Runs with PBEsol in Quantum ESPRESSO 7.5 determine at which biaxial strain in the (001) plane the maximum zone-centre phonon frequency without LO shift of SiGe (zinc blende) comes to 416.17 cm⁻¹, within 0.80 cm⁻¹. Runs are possible only at the following settings: -1.5, -0.75, 0, +0.75 and +1.5 %.

The first run, at +0.75 %, gives 403.39 cm⁻¹. Too low. With one run the direction is unknown, so a second run is made at 0 %: 406.81 cm⁻¹. A linear estimate through the last two results gives about -2.05 %. Nearest available is -1.5 %: 416.07 cm⁻¹. That is close enough to the target, so the search stops here.

The table below gives every run in order of execution.

<table>
<tr><th>strain (%)</th><th>max. phonon at Γ, no LO shift (cm⁻¹)</th></tr>
<tr><td>0.75</td><td>403.39</td></tr>
<tr><td>0</td><td>406.81</td></tr>
<tr><td>-1.5</td><td>416.07</td></tr>
</table>